The task is to find the biaxial strain in the (111) plane at which the density of Ba2YNbO6 (Fm-3m) reaches 6.227 g/cm³, within 0.010 g/cm³. We answer this with PET-OMAD-S calculations in UPET 0.3.1. Calculations are available only at the following settings: -2, -1, 0, +1 and +2 %.

Our first setting is 0 %. The result is 6.154 g/cm³. The current value is too low. Since stretching a crystal usually lowers its density, the next setting has to lie on the side that corrects this, which is -1 %. It gives 6.223 g/cm³. The result is within the tolerance, which ends the search.